We search 10 crystals of space group P-3m1 for a mean nearest-neighbour distance of 2.079 Å, within 0.040 Å, running PBE+D3(BJ) in GPAW 26.7.0 for one candidate at a time.

The table below gives the known mean atomic mass of every candidate.

<table>
<tr><th>candidate</th><th>mean atomic mass (u)</th></tr>
<tr><td>V3Se2S4</td><td>48.78</td></tr>
<tr><td>BaMg2P2</td><td>49.58</td></tr>
<tr><td>TiSn2Se6</td><td>84.35</td></tr>
<tr><td>TiSb2H2O6</td><td>35.40</td></tr>
<tr><td>ZrTi4Se10</td><td>71.49</td></tr>
<tr><td>BaMg2As2</td><td>67.16</td></tr>
<tr><td>Cd2Sb2Te5</td><td>122.93</td></tr>
<tr><td>BaMg2Sb2</td><td>85.89</td></tr>
<tr><td>ZrHf2Se6</td><td>102.45</td></tr>
<tr><td>HfPt2Se6</td><td>115.83</td></tr>
</table>

Earlier results for crystals of space group P-3m1 show that those with a higher mean atomic mass mostly have a larger mean nearest-neighbour distance. We use this to guide the choice. We start with TiSb2H2O6. Its mean nearest-neighbour distance comes out as 1.811 Å. Because the result is too low, BaMg2P2 is calculated next. Its mean atomic mass of 49.58 u is higher, and it yields 2.737 Å. From the last two results, a linear estimate places the target at a mean atomic mass of about 39.50 u. Among the candidates left, V3Se2S4 with 48.78 u is nearest. It gives 2.368 Å. The search comes up empty this time. Every result so far, together with the rule we followed, points to a mean atomic mass between 35.40 u and 48.78 u for the wanted crystal. Yet no untried candidate has a value in that window. TiSb2H2O6 came closest, with 1.811 Å.